Among 11 crystals of space group P-6m2, I looked for one with a volume per atom of 18.50 Å³, within 0.60 Å³, calculating one at a time with PBE in VASP 6.6.1.

Below is the mean atomic mass of each candidate, which was known beforehand.

| candidate | mean atomic mass (u) |
|---|---|
| ScBe4Al2B3 | 16.7 |
| Zr2TeSe | 97.3 |
| Sc3B2Br3 | 49.5 |
| LaF5 | 39.0 |
| GeP5 | 37.9 |
| WH3Cl4 | 41.1 |
| Co2Ru | 73.0 |
| Si2Sn3 | 82.5 |
| Cd3I2 | 118.2 |
| Si2Sn | 58.3 |
| Sn2Te3Se | 116.5 |

To choose, I relied on what earlier results show for crystals of space group P-6m2: where the mean atomic mass is higher, the volume per atom is mostly larger too.

I started with LaF5, which gave 16.44 Å³.

To bring the value up, I chose WH3Cl4, with a higher mean atomic mass of 41.1 u, and it gave 18.73 Å³.

Since this is within the tolerance, this crystal is the answer, found after two runs.